**Finding the share of S replaced by Te that gives AgCSN (R3m) a chosen lattice parameter c**

The question for AgCSN (R3m) is at which share of S replaced by Te its lattice parameter c reaches 6.555 Å, within 0.020 Å. We answer it with HSE06 calculations in the unnamed plane-wave code. It is worth keeping in mind that the runs are limited to a fixed set of settings, namely 0, 33.3, 66.7 and 100 %.

The first run, at 0 %, gives 6.313 Å. Since the first run, made at the end of the range, gave a value that was too low, every setting that could raise it lies on the same side. We take 33.3 % next and find 6.417 Å.

A straight line through the last two runs reaches the target at about 77 %. The nearest setting available is 66.7 %, which gives 6.545 Å. The value of 6.545 Å at 66.7 % lies within the tolerance, so the search is complete after three runs.